For LaNbO4 (I4_1/a), the mean nearest-neighbour distance is to be brought to 1.9594 Å, within 0.0010 Å, by choosing the biaxial strain in the (001) plane. Calculations with PBEsol in Quantum ESPRESSO 7.5 at different settings settle the question. Calculations are available only at -3, -1.5, 0, +1.5 and +3 %, so the answer has to be chosen from among these settings.

At 0 %, the first run gives a value of 1.9700 Å. We know that stretching a crystal usually moves its atoms apart. With the value so far too high, this tells us to continue with -3 %, and that run yields 1.9499 Å.

A straight line through the last two runs reaches the target at about -1.6 %. The nearest available setting is -1.5 %, which gives 1.9598 Å. That is close enough to the target, and the search is complete after three runs.

The table below lists every run described above, in the order in which it was carried out.

\begin{tabular}{lr}
\hline
strain (\%) & mean nearest-neighbour distance (Å) \\
\hline
0 & 1.9700 \\
-3 & 1.9499 \\
-1.5 & 1.9598 \\
\hline
\end{tabular}